In this section, 10 crystals of four elements were searched for one with a band gap of 3.242 eV to within 0.100 eV. The runs were made one after another with PBEsol in Quantum ESPRESSO 7.5. The values of the mean atomic mass, known in advance for each candidate, are collected below.

<table>
<tr><th>candidate</th><th>structure</th><th>mean atomic mass (u)</th></tr>
<tr><td>Zn5CdSe2S4</td><td>Cm</td><td>60</td></tr>
<tr><td>Al2Ga2AsP3</td><td>Amm2</td><td>45</td></tr>
<tr><td>Ba2SrCa3Hg4</td><td>Pm</td><td>128</td></tr>
<tr><td>Ta2NbVSe8</td><td>Pmmm</td><td>95</td></tr>
<tr><td>Zr2TiSiO8</td><td>I-4</td><td>32</td></tr>
<tr><td>ScAlGa2O6</td><td>R-3</td><td>31</td></tr>
<tr><td>Mg4CdCoO6</td><td>P-3m1</td><td>30</td></tr>
<tr><td>NaLaZr2O6</td><td>P4/mmm</td><td>44</td></tr>
<tr><td>Fe3CoNiPd</td><td>Amm2</td><td>65</td></tr>
<tr><td>Li8ZrSnO8</td><td>Amm2</td><td>22</td></tr>
</table>

For crystals of four elements, earlier work had found that the band gap tended to be smaller when the mean atomic mass was higher. This served as a guide in choosing candidates. A first calculation, for Mg4CdCoO6, gave a band gap of 0.000 eV. Too low a value led to Li8ZrSnO8, whose mean atomic mass of 22 u was lower. The calculation gave 3.246 eV. The crystal Li8ZrSnO8 met the target with 3.246 eV, after two runs.